Crystals of two elements: looking for a suitable elastic constant C44

I looked for one of 13 crystals of two elements with an elastic constant C44 of 33.45 GPa within 5.00 GPa, calculating the candidates one by one with WC in SIESTA. Here are the mean nearest-neighbour distances of the candidates, as known from previous calculations:

```
candidate,structure,mean nearest-neighbour distance (Å)
InP,wurtzite,2.560
NbH2,fluorite,1.962
ZnS,P4_2/mnm,2.313
CuI,zinc blende,2.576
AlP,zinc blende,2.380
GeSn,P-3m1,2.637
MgCu2,P6/mmm,2.527
Li2Ag,P6/mmm,2.627
BAs,zinc blende,2.083
VN,WC type,2.052
InSb,wurtzite,2.836
MgO,rock salt,2.122
SnO2,rutile,2.089
```

Among crystals of two elements, a larger mean nearest-neighbour distance usually goes with a lower elastic constant C44, at least in earlier results. That steered which candidates I picked.

I started with NbH2, which came out at 92.93 GPa.

Too high, so I moved to a crystal with a larger mean nearest-neighbour distance, namely MgO (2.122 Å), which gave 141.07 GPa.

So MgO broke the rule of thumb by moving away from the target, and the mean nearest-neighbour distance isn't all that matters. The search carries on from here. With the result too high, I turned to InP, which has a larger mean nearest-neighbour distance (2.560 Å), and obtained 26.08 GPa.

Fitting a straight line to the last two results gives a mean nearest-neighbour distance of 2.532 Å or so for the target. Among the rest, MgCu2 is closest at 2.527 Å, and its value came to 30.75 GPa.

So this is the crystal in question, and the search ended after four runs.